The question is at which biaxial strain in the (100) plane the effective electron mass of FeAsS (P2_1/c) reaches 2.565 mₑ, within 0.030 mₑ. It is answered by calculations with PBEsol in GPAW 26.7.0. At settings other than -2, -1, 0 and +1 %, no runs could be done.

The first run, at -2 %, gives 2.344 mₑ. At the outermost setting the first result falls short of the target. The remaining candidates all lie on one side of it, so 0 % follows, with the result 2.659 mₑ. A straight line through the last two runs reaches the target at about -0.6 %. The nearest available setting is -1 %, which gives 2.494 mₑ. No available setting meets the tolerance. The target of 2.565 mₑ lies between the results for the neighbouring settings -1 % and 0 %, of which -1 % comes closer, at 2.494 mₑ. A straight line through the two results reaches the target near -0.6 %.